Selection from crystals that contain indium by formation energy

The search covers 12 crystals that contain indium, with a target formation energy of -0.539 eV/atom and a tolerance of 0.070 eV/atom. The formation energy of one candidate at a time is calculated with r2SCAN+D4 in the unnamed code. The table lists the mean nearest-neighbour distance of the candidates, as obtained in earlier calculations.

<table>
<tr><th>candidate</th><th>mean nearest-neighbour distance (Å)</th></tr>
<tr><td>InGaZnO4 (Imma)</td><td>2.01</td></tr>
<tr><td>Al2InAsP2 (Cm)</td><td>2.40</td></tr>
<tr><td>GaIn3As4 (Pmm2)</td><td>2.54</td></tr>
<tr><td>Al2In3Sb5 (I-4m2)</td><td>2.75</td></tr>
<tr><td>Li3InO2 (Cmme)</td><td>1.88</td></tr>
<tr><td>In2O3 (C2/m)</td><td>2.13</td></tr>
<tr><td>Al2GaInO6 (R3)</td><td>1.91</td></tr>
<tr><td>AlIn2AsP2 (P3m1)</td><td>2.47</td></tr>
<tr><td>In5Sb2P3 (R3m)</td><td>2.62</td></tr>
<tr><td>Al3In2As3P2 (R3m)</td><td>2.45</td></tr>
<tr><td>Be2InCuS4 (I-42m)</td><td>2.20</td></tr>
<tr><td>Ga2In5Sb7 (R3m)</td><td>2.75</td></tr>
</table>

In earlier results for crystals that contain indium, the formation energy is mostly higher when the mean nearest-neighbour distance is larger. This relation is used to select the next candidate.

The calculation for Ga2In5Sb7, chosen first, gives a formation energy of -0.199 eV/atom.

Since the value exceeds the target, a crystal with a smaller mean nearest-neighbour distance is chosen next. This is In5Sb2P3, at 2.62 Å, which gives -0.249 eV/atom.

Too high. Moving to a smaller mean nearest-neighbour distance, the next candidate is AlIn2AsP2 (2.47 Å), with a result of -0.447 eV/atom.

A linear estimate based on the last two results points to a mean nearest-neighbour distance of about 2.40 Å, and Al2InAsP2, the nearest remaining candidate at 2.40 Å, yields -0.579 eV/atom.

This matches the target within the tolerance, so this crystal is the one sought.